This memo sets out a search for the pressure giving Cu4I3Cl (Cm) a mean nearest-neighbour distance of 2.446 Å within 0.002 Å, using PBEsol calculations in VASP. Calculations can only be run at the following settings: 0, 0.5, 1 and 2 GPa.

At 2 GPa the result is 2.413 Å. It is known that pressure usually brings the atoms closer together. As the present value is too low, the next run uses 1 GPa, which returns 2.428 Å. On a linear estimate the target lies at roughly -0.20 GPa, so the next run was at 0 GPa. It gives 2.445 Å. This is within tolerance of the target, so the search ends after three runs.

The runs described above are listed below in the order in which they were carried out.

```
pressure (GPa)  mean nearest-neighbour distance (Å)
2                                             2.413
1                                             2.428
0                                             2.445
```